Here we search for the biaxial strain in the (001) plane that brings the strain normal to the plane of Sr2NbRuO6 (I4/m) to 1.3 % within 0.1 %, using r2SCAN in VASP 6.6.1. Only -1.6, -0.8, +0.8 and +1.6 % can be chosen as settings for a run.

At −0.8 %, the starting point, the result is 0.6 %.

The current value is too low, and since a crystal that is stretched in a plane usually gets thinner across it, we choose −1.6 % for the next run. It yields 1.2 %. That is within the tolerance, and the search ends here.